### Searching among crystals that contain selenium for a target minimum direct gap

Using PBE in CP2K, we calculate the minimum direct gap of 13 crystals that contain selenium one at a time until one comes to 1.07 eV, within 0.03 eV. We already have the formation energy for each candidate from previous calculations:

| candidate | formation energy (eV/atom) |
|---|---|
| LiBiSe2 (P4mm) | -0.66 |
| Pb3TeSeS (P3m1) | -0.54 |
| TiZnCu2Se4 (I-42m) | -0.61 |
| ScAgSe2 (R3m) | -1.11 |
| PtSnSe (P2_13) | -0.52 |
| CdPbTeSe (P3m1) | -0.45 |
| Mg4TeSeS2 (Cmmm) | -1.10 |
| MgCd2Te2Se (Cm) | -0.71 |
| MgPbSeS (R3m) | -0.88 |
| In4TeSe2S (Cm) | -0.41 |
| MgPb2Se2S (P-3m1) | -0.76 |
| Zn5Te2SeS2 (Imm2) | -0.65 |
| GaAuGeSe4 (I-4) | -0.32 |

Earlier results for crystals that contain selenium show that those with a higher formation energy mostly have a smaller minimum direct gap. This guides the choice of the next candidate.

We calculate Pb3TeSeS first and obtain 0.43 eV. The value is below the target, so we turn to a crystal with a lower formation energy. For ScAgSe2, at -1.11 eV/atom, the result is 1.43 eV. A linear estimate based on the last two results suggests a formation energy of about -0.90 eV/atom. We therefore calculate MgPbSeS, whose formation energy of -0.88 eV/atom is the nearest remaining, and find 1.07 eV. This is the crystal we were looking for, and the search ends here.